### Steering ZrHf3O8 (P-42m) towards a target volume per atom through the strain along [001] under uniaxial stress

The question is simple: for which strain along [001] under uniaxial stress does the volume per atom of ZrHf3O8 (P-42m) come to 11.06 Å³, within a margin of 0.02 Å³? Calculations with PET-MAD-S 1.6 in UPET supply the answer. The calculations can only be run at a fixed set of settings, however: -2, -1, 0, +1 and +2 %.

We begin at 0 %, which yields 11.16 Å³. Because stretching a crystal usually gives it more volume, a value that is too high points towards -1 %. Running that setting yields 11.07 Å³. Close enough to the target of 11.06 Å³, that result ends the search.